Among 17 crystals of the WC type, we seek a crystal whose Grüneisen parameter equals 2.02 to within 0.04. Candidates are calculated one after the other with PBEsol, using VASP. The following table lists the candidates together with their formation energy, taken from earlier calculations.

\begin{tabular}{lr}
\hline
candidate & formation energy (eV/atom) \\
\hline
NbP & -1.0938 \\
LiPd & -0.3988 \\
RuMo & 0.0681 \\
NbC & -0.2132 \\
ZrTe & -0.9936 \\
AlNi & -0.4755 \\
CuIr & 0.1450 \\
IrRu & -0.0266 \\
AlAg & -0.0823 \\
MoC & -0.2250 \\
CuPt & -0.1321 \\
LiIr & -0.1954 \\
YTe & -1.3538 \\
VN & -1.4059 \\
TaC & -0.2450 \\
TaN & -1.3589 \\
AlCu & -0.1317 \\
\hline
\end{tabular}

The selection relies on a trend found earlier for crystals of the WC type: a higher formation energy mostly accompanies a larger Grüneisen parameter.

For LiPd, the first candidate, the calculation gives 1.46.

Being below the target, the result points to a crystal with a higher formation energy. For CuIr, with 0.1450 eV/atom, the calculation gives 2.27.

Joining the two most recent results by a straight line indicates a formation energy of about -0.0228 eV/atom. Among those left, IrRu (-0.0266 eV/atom) lies nearest and gives 2.26.

The value lies above the target. Choosing a lower formation energy, the next candidate is TaC at -0.2450 eV/atom, giving 2.01.

The crystal thus meets the target of 2.02, and no further candidate is examined.